## Crystals that contain gallium screened for a target maximum zone-centre phonon frequency without LO shift

This memo describes a search among 10 crystals that contain gallium for a crystal whose maximum zone-centre phonon frequency without LO shift is 267 cm⁻¹, within 10 cm⁻¹. Each candidate is calculated in turn with PBEsol in VASP. Earlier calculations give the bulk modulus of each candidate, as listed below.

```
candidate      structure  bulk modulus (GPa)
Ga6Sb2AsP3          P3m1                67.1
GaInN2               R3m               153.8
LiGa2Pt          Heusler               118.9
YGaInN3             P3m1               181.8
GaInSbAs            Pmm2                53.0
Ga5SbAs2P2          Imm2                70.4
Ga3Sb2P             Imm2                60.5
Ga2Pt       antifluorite               129.8
BaAlGa             P-6m2                39.8
Al4GaP5             Imm2                86.5
```

The selection is guided by a trend seen in earlier results for crystals that contain gallium: a higher bulk modulus mostly comes with a higher maximum zone-centre phonon frequency without LO shift. Starting with YGaInN3, the calculated maximum zone-centre phonon frequency without LO shift is 588 cm⁻¹. That is too high. A candidate with a lower bulk modulus is needed, so Al4GaP5 (86.5 GPa) comes next and gives 447 cm⁻¹. Since the value is too high, the next choice is BaAlGa, with a lower bulk modulus of 39.8 GPa. The result is 269 cm⁻¹. That value is close enough to 267 cm⁻¹, so this crystal is the one sought, found after three runs.